# The density of LiZnP (half-Heusler) as a function of share of P replaced by Sb

I looked for the share of P replaced by Sb at which LiZnP (half-Heusler) has a density of 4.201 g/cm³, allowing 0.070 g/cm³ either way, and used PBEsol in VASP 6.6.1 for every run. The settings are limited to 0, 25, 50, 75 and 100 %, so any run has to use one of them.

At 75 %, the first run gave 4.891 g/cm³.
The value is too high, and one run alone does not show the direction. A second run at 100 % gave 5.146 g/cm³.
Following a straight line through the last two runs leads to about 7 %. The nearest available setting, 0 %, gave 3.756 g/cm³.
Drawing a straight line through the last two results, I expected the target near 32 %. The closest setting I could use was 25 %, which gave 4.207 g/cm³.
Since this lies within the tolerance, no further runs were needed. The search took four runs in total.